At which biaxial strain in the (100) plane does the mean nearest-neighbour distance of Sr2CuWO6 (I4/m) reach 2.0688 Å, within 0.0008 Å? Calculations with PBEsol in CP2K answer the question. Calculations are available only at -1.5, -0.75, 0, +0.75 and +1.5 %.

At -1.5 %, the first calculation gives 2.0521 Å. So far the value is too low. It is known that stretching a crystal usually moves its atoms apart, and this points to -0.75 % as the next setting. The calculation there gives 2.0569 Å. The value came closer but not close enough, so the search continues further, at 0 %. It gives 2.0620 Å.

By a linear estimate from the last two runs, the target lies at about +1.00 %. The closest setting that can be used is +0.75 %, and it gives 2.0652 Å. Drawing a straight line through the last two results puts the target near +1.59 %. The run is made at +1.5 %, the nearest available setting, and gives 2.0685 Å. This meets the target of 2.0688 Å within the tolerance, which ends the search.